## Finding the biaxial strain in the (0001) plane that gives AuPd (R-3m) the wanted Fermi velocity

At what biaxial strain in the (0001) plane does the Fermi velocity of AuPd (R-3m) come to 5.222 ×10⁵ m/s, to within 0.010 ×10⁵ m/s? I looked for it with SCAN, run in GPAW 26.7.0. The structures were not relaxed with the method used here. That step was done with PBEsol. The settings available to me are -0.5, 0, +0.5 and +1 %, and nothing in between.

Starting at 0 %, I got 5.405 ×10⁵ m/s.
This is too high. I needed a second point to see the direction. At +0.5 % I get 5.308 ×10⁵ m/s.
The linear estimate from the last two runs is about +0.94 %. I used +1 %, the closest setting, and got 5.224 ×10⁵ m/s.
This one is within the tolerance. The search is finished.

Here are all the runs, in the order I made them.

```
strain (%)	mean Fermi velocity (×10⁵ m/s)
0	5.405
0.5	5.308
1	5.224
```